The aim is an in-plane stress of 0.416 GPa for LiInTeO (Pmm2), with a tolerance of 0.050 GPa. The required biaxial strain in the (001) plane is located by a series of LDA calculations in VASP 6.6.1. The settings considered here are restricted to -1.6, -0.8, +0.8 and +1.6 %.

An initial run is made at +0.8 % and results in 0.243 GPa.

It is known that more stretching needs more tensile stress. With the current value too low, the calculation was therefore repeated at +1.6 %, which yielded 0.407 GPa. This lies within the tolerance, and the search was concluded after two runs.